# Finding the biaxial strain in the (001) plane that gives Ni2SiGe (P2_1/m) the wanted volume per atom

We're searching for the biaxial strain in the (001) plane that gives Ni2SiGe (P2_1/m) a volume per atom of 12.772 Å³, plus or minus 0.020 Å³, by running MACE-MPA-0 in MACE at several settings. Runs exist for -2.4, -1.2, 0, +1.2 and +2.4 %. Those are the only settings we can pick from.

So first we try 0 %. That gives 12.892 Å³. The value so far is too high. We know that stretching a crystal usually gives it more volume, so the next setting should lie on the side that corrects this. That points to -1.2 %, which gives 12.764 Å³. This result is within the tolerance, which ends the search. If we interpolate between the runs, exactly 12.772 Å³ would come at about -1.12 %.